## Finding the biaxial strain in the (001) plane at which BaCo2CN (Fmmm) reaches a target mean nearest-neighbour distance

Here the biaxial strain in the (001) plane is varied until the mean nearest-neighbour distance of BaCo2CN (Fmmm) comes to 2.0167 Å, allowing 0.0050 Å either way. Each run is a PBEsol calculation in Quantum ESPRESSO. The set of settings is fixed at -3, -1.5, 0, +1.5 and +3 %, and runs outside that set are not possible.

A first run at 0 % comes out at 2.0421 Å. The value so far is too high. Since stretching a crystal usually moves its atoms apart, the next setting to try is -3 %, which gives 1.9910 Å. A linear estimate based on the last two runs suggests -1.5 %. The closest setting is -1.5 %, and the calculation there gives 2.0160 Å. This result is close enough to 2.0167 Å, and the search ends after three runs.